Task: among 13 crystals that contain ruthenium, find one with a mean nearest-neighbour distance of 2.6882 Å ± 0.0300 Å. Candidates are calculated one by one with PET-OMat-S in UPET.

The candidates are listed with their known mean atomic masses:

```
candidate,mean atomic mass (u)
PdRuMo2 (P4/mmm),99.85
CoRuSi2Ge2 (R-3m),60.24
AlRuBi2O6 (R-3),64.20
Hf2NiRu (Cmmm),129.19
Al4NiPtRu2 (P4/mmm),70.48
IrRu2 (CdI2 type),131.45
NiIr2RuSi8 (Cmmm),64.07
NiPdRuSi6 (P3m1),48.30
CeRu4Sb12 (Im-3),117.97
LaRu2Si2 (I4/mmm),79.44
Co3Ru (P-6m2),69.47
PdRuGe (P4/nmm),93.37
AlAuRu3B7 (Pm),50.24
```

Earlier results for crystals that contain ruthenium show that those with a higher mean atomic mass mostly have a larger mean nearest-neighbour distance. This trend, which holds for crystals that contain ruthenium, was used to guide the choice.

1. PdRuGe is calculated first: 2.4670 Å.
2. Below target, hence a candidate with a higher mean atomic mass: CeRu4Sb12 (mean atomic mass 117.97 u) gives 2.6833 Å.

CeRu4Sb12 meets the target with 2.6833 Å, after two runs.